# Screening films with (11-20) faces for a target surface energy

Which of these 9 films with (11-20) faces has a surface energy of 0.24 J/m², within 0.05 J/m²? The surface energy is calculated with PBEsol in VASP, one candidate at a time.

Earlier calculations already give the mean nearest-neighbour distance for every candidate, as listed here.

\begin{tabular}{lrrr}
\hline
candidate & crystal structure & film & mean nearest-neighbour distance (Å) \\
\hline
Al4InP5(11-20) & R3m & 3.9 Å & 2.3170 \\
GaIn2AsN2(11-20) & P3m1 & 5.4 Å & 2.1020 \\
K4HgP2(11-20) & R-3m & 5.6 Å & 2.8298 \\
Mg2AsCl(11-20) & R3m & 10.9 Å & 2.5679 \\
AlIn2Sb2P(11-20) & P3m1 & 6.5 Å & 2.6057 \\
WN2(11-20) & P6\_3/mmc & 5.8 Å & 1.5679 \\
BeO(11-20) & wurtzite & 6.7 Å & 1.5834 \\
ZnS(11-20) & R3m & 5.7 Å & 2.2633 \\
MgBeHgS3(11-20) & P3m1 & 3.9 Å & 2.2008 \\
\hline
\end{tabular}

For films with (11-20) faces, earlier results point to a simple pattern: the mean nearest-neighbour distance and the surface energy tend to move in opposite directions. A larger mean nearest-neighbour distance mostly means a lower surface energy, and the choice follows from that.

First up is WN2(11-20), with a result of 3.63 J/m².

Too high. Moving to a larger mean nearest-neighbour distance, the next choice is K4HgP2(11-20) (2.8298 Å), which yields 0.25 J/m².

That is close enough to 0.24 J/m², which makes this the crystal the search was after.